The mean nearest-neighbour distance of Ta5NbN6 (Cm) as a function of pressure: locating the target

For Ta5NbN6 (Cm), we are looking for the pressure that gives a mean nearest-neighbour distance of 2.093 Å within 0.002 Å. Each run is a PBE calculation in VASP. We can carry out the calculations at 0, 5, 10 and 20 GPa, and at no other settings.

We started at 10 GPa and got 2.074 Å. So far the result is too low. Since pressure usually brings the atoms closer together, we moved to 5 GPa next, and that gave 2.083 Å.

Drawing a straight line through the last two results puts the target near −0.6 GPa. We ran the closest available setting, 0 GPa, and got 2.092 Å. With that inside the tolerance, we can stop. The search used three runs altogether.